# A search over share of Ta replaced by Hf for a target lattice parameter a of Ta (bcc)

At which share of Ta replaced by Hf does Ta (bcc) have a lattice parameter a of 3.3151 Å, within 0.0007 Å? We answer this question with r2SCAN calculations in VASP. For this question, the available settings are 0, 1.85, 3.12 and 6.25 %, and we cannot compute any values in between.

We begin with a run at 1.85 %, which gives 3.3119 Å. The value lies below the target. Since a single run does not tell us the direction, we try 3.12 % next and obtain 3.3150 Å. The search stops here, with two runs in total, because this value matches 3.3151 Å closely enough.